For HfO2 (P4_2/nmc), a maximum zone-centre phonon frequency without LO shift of 669 cm⁻¹ is wanted, within 1 cm⁻¹. The biaxial strain in the (110) plane that gives it is found from PBEsol calculations in Quantum ESPRESSO. Runs are possible only at -2, -1, 0, +1 and +2 %.

A first run at 0 % gives 678 cm⁻¹.

Too high a value is obtained. One run does not show the direction. A second run is therefore made at −1 %, with 685 cm⁻¹.

By a linear estimate, about +1.3 % is needed. This is rounded to +1 %. There, 673 cm⁻¹ is obtained.

A straight line through the last two runs reaches the target at about +1.7 %. The nearest available setting is +2 %. It gives 667 cm⁻¹.

No setting meets the tolerance. The target of 669 cm⁻¹ lies between the results of +1 % and +2 %, which are neighbours among the available settings. Neither result is close enough. The nearest is obtained with +2 %, at 667 cm⁻¹. A straight line between the two results reaches the target at about +1.7 %.